I want to find which of 12 lead-doped crystals that contain oxygen has a substitution energy of 2.9 eV, within 0.2 eV. I calculate the substitution energy one candidate at a time with PET-OMat-S+D3(BJ) in UPET.

The distance to the site's neighbours of each candidate is known from earlier calculations:

| candidate | crystal structure | defect | mean distance to neighbours (Å) |
|---|---|---|---|
| MgGaInO4 | R3m | Pb-doped, cell of 28 atoms | 2.3482 |
| MgAlInO4 | R3m | Pb-doped, cell of 28 atoms | 2.1958 |
| LaAuO2 | P6_3/mmc | Pb-doped, cell of 32 atoms | 2.5312 |
| CaAl2O4 | P2_1/m | Pb-doped, cell of 28 atoms | 2.2646 |
| Bi2BrClO2 | P4mm | Pb-doped, cell of 24 atoms | 2.5184 |
| SrLaAlO4 | I4mm | Pb-doped, cell of 35 atoms | 2.1487 |
| Al3InO6 | R3 | Pb-doped, cell of 40 atoms | 2.3373 |
| Sr2NbAlO6 | Fm-3m | Pb-doped, cell of 40 atoms | 2.1238 |
| ScInSi2O7 | C2 | Pb-doped, cell of 44 atoms | 2.4261 |
| In2O3 | R3m | Pb-doped, cell of 35 atoms | 2.1519 |
| InCuO2 | P6_3/mmc | Pb-doped, cell of 32 atoms | 2.3540 |
| SrSc2O4 | Cmcm | Pb-doped, cell of 42 atoms | 2.3540 |

Earlier results for lead-doped crystals that contain oxygen show that those with a larger distance to the site's neighbours mostly have a lower substitution energy. I use this to guide the choice.

The first candidate is Pb-doped CaAl2O4, and its substitution energy comes out as 7.8 eV. To bring the value down I go to a larger distance to the site's neighbours: Pb-doped Bi2BrClO2 at 2.5184 Å gives 0.6 eV. The last two results define a straight line that reaches the target at a distance to the site's neighbours of about 2.4373 Å. Of the candidates not yet calculated, Pb-doped ScInSi2O7 (2.4261 Å) is closest, and its result is 2.0 eV. Too low, so I move to a smaller distance to the site's neighbours and pick Pb-doped InCuO2 (2.3540 Å). The result is 2.1 eV. The value falls short, so the next candidate is Pb-doped Al3InO6, with the smaller distance to the site's neighbours of 2.3373 Å. I get 2.9 eV. That matches the target of 2.9 eV, so the search ends here after five runs.